# Crystals that contain yttrium with a desired maximum zone-centre phonon frequency without LO shift

Using VASP with r2SCAN, we screen 13 crystals that contain yttrium one by one for a maximum zone-centre phonon frequency without LO shift of 517.63 cm⁻¹ within 20.00 cm⁻¹.

Earlier calculations give the volume per atom of each candidate:

```
candidate           volume per atom (Å³)
YSc2GaN4 (Pmmm)                    11.82
YH2 (fluorite)                     11.71
YCo2 (cubic Laves)                 15.36
Y2ScGaN4 (P4mm)                    12.85
YAlN2 (I4_1/amd)                   11.86
YAlIn2N4 (Cmmm)                    12.03
Y2GaN3 (I4/mmm)                    13.33
YGaN2 (I4_1/amd)                   12.44
YInN2 (I4_1/amd)                   13.73
Cs2RbYF6 (Fm-3m)                   22.43
YAl3 (Cu3Au type)                  19.08
YHg (CsCl type)                    25.44
YIn3N4 (R-3m)                      13.16
```

Guided by earlier results, in which crystals that contain yttrium with a larger volume per atom mostly show a lower maximum zone-centre phonon frequency without LO shift, the search proceeds accordingly.

1. For YH2, the first candidate, the maximum zone-centre phonon frequency without LO shift is 1133.07 cm⁻¹.
2. Since the value lies above the target, we turn to Cs2RbYF6, whose volume per atom is larger at 22.43 Å³. It gives 494.56 cm⁻¹.
3. This is too low, so a crystal with a smaller volume per atom follows: YAl3 (19.08 Å³), giving 303.03 cm⁻¹.
4. Against the rule of thumb, the value for YAl3 moved away from the target. The volume per atom is therefore only a partial guide, and the search proceeds. To raise the result, the next candidate has a smaller volume per atom: YInN2 at 13.73 Å³, yielding 505.76 cm⁻¹.

This crystal is the one sought, and the search ends.